I look for a formation energy of 0.5686 eV/atom, within 0.0500 eV/atom, among 10 crystals that contain carbon. The calculations are done with LDA in VASP, one crystal at a time. I start from the volume per atom of the candidates, which is known from earlier calculations:

```
candidate      structure  volume per atom (Å³)
Zr4TaC5           I4/mmm                  12.2
TaNbC               P3m1                  13.5
Si3GeSn3Pb2C3         Cm                  20.7
Sn3C                P3m1                  22.8
TaCrC2               P-6                  10.2
EuSiCO              P3m1                  15.4
SnC             wurtzite                  15.6
Li2P2C            I4/mmm                  22.7
TiVC2              P-6m2                  10.8
Nb4GeC3            P-43m                  15.7
```

Earlier results tell me that, for crystals that contain carbon, the formation energy mostly follows the volume per atom. This guides which candidate I try next. I start with Nb4GeC3, whose formation energy comes out at 0.2022 eV/atom. Too low, then. I move to Si3GeSn3Pb2C3, whose volume per atom is larger at 20.7 Å³, and get 0.5660 eV/atom. This is close enough to the target of 0.5686 eV/atom, so I stop here with this crystal after two runs.